At which strain along [001] under uniaxial stress does the mean nearest-neighbour distance of V3Co (Pm-3n) reach 2.353 Å, within 0.001 Å? We answer this with r2SCAN+rVV10 calculations in the unnamed plane-wave code. Only the settings -3, -2, -1 and 0 % can be computed, and the search is restricted to them.

At 0 %, the first result is 2.370 Å. The value so far is too high. Since stretching a crystal usually moves its atoms apart, the next run moves to −2 %. It gives 2.352 Å. This meets the target: at −2 % the value is 2.352 Å, after two runs.